This section determines the biaxial strain in the (0001) plane for which Si3GeSn (R3m) has a volume per atom of 24.1 Å³, with a tolerance of 0.1 Å³. The calculations were done with MACE 0.3.16 at the MACE-MPA-0 level. Calculations are available only at the following settings: -1, 0, +1 and +2 %.

Run 1 at 0 % gives 23.8 Å³.
The last value is too low. Because stretching a crystal usually gives it more volume, the search moves to +2 %. The result there is 24.4 Å³.
A straight line through the last two runs reaches the target at about +1.0 %. The nearest available setting is +1 %, which gives 24.1 Å³.
This is within the tolerance, and the search ends.